Which of 13 films with (100) faces has a work function of 4.049 eV, within 0.100 eV? We calculate the work function for one candidate at a time with LDA in the unnamed plane-wave code. Earlier calculations provide the mean nearest-neighbour distance of every candidate. We collect them in the following table.

```
candidate         crystal structure                    film  mean nearest-neighbour distance (Å)
V2CuO6(100)                     P-1                  13.3 Å                                1.721
SrLaCuO4(100)                  I4mm                   5.7 Å                                2.094
Al3GaIn2As6(100)               C2/m                  13.6 Å                                2.572
NiGe(100)                      Pnma                  10.5 Å                                2.315
Ni2SiGe(100)                   P2_1                  18.2 Å                                2.320
LaPd2As2(100)                I4/mmm                  12.7 Å                                2.597
Co3Pd2PtSO5(100)                  –  13 Å, S at the surface                                1.903
Al6CuIrMo(100)                 I4mm                   6.0 Å                                2.472
CuRhF8(100)                    Imm2                   9.3 Å                                1.787
La3Sn7(100)                    Cmmm                   9.1 Å                                3.102
Nb2MoN3(100)                   Cmcm                   4.4 Å                                2.016
Ni4PtSi2Ge(100)                   –  9 Å, Pt at the surface                                2.284
TiAg(100)                    P4/nmm                   7.1 Å                                2.696
```

Earlier results for films with (100) faces show that those with a larger mean nearest-neighbour distance mostly have a smaller work function, and we use this to guide the choice.

Our first choice is La3Sn7(100). Its work function is 3.817 eV.

Since this falls short, the next candidate should have a smaller mean nearest-neighbour distance. We take TiAg(100), with 2.696 Å, and get 3.962 eV.

Its value matches the target of 4.049 eV within the tolerance, so this is the crystal the search was meant to find.